The goal is to find, among 9 crystals of space group P2_12_12_1, one with a volume per atom of 24.7 Å³ to within 0.4 Å³. We compute the volume per atom candidate by candidate, using r2SCAN in VASP. Already known for each candidate is its mean atomic mass, shown below.

```
candidate  mean atomic mass (u)
YAgSe2                       89
BaGeO3                       52
CsSb                        127
Ag2Se                        98
La2WO6                       62
LaAgSe2                     101
LuAgSe2                     110
ScAgSe2                      78
Ag2S                         83
```

Going by earlier results for crystals of space group P2_12_12_1, those whose mean atomic mass is higher mostly have a volume per atom that is larger. That steers the next pick.

The first candidate is La2WO6, and it gives 14.9 Å³. The result lies below the target. The next candidate therefore has a higher mean atomic mass, namely Ag2S at 83 u, and gives 18.3 Å³. Taking a straight line through the last two results, the target lands at a mean atomic mass near 123 u, so we try CsSb, at 127 u, and get 48.4 Å³. A linear estimate from the last two results suggests a mean atomic mass of roughly 92 u. The nearest remaining candidate is YAgSe2, with 89 u, and it gives 24.9 Å³. That matches 24.7 Å³, so the search ends here after four runs.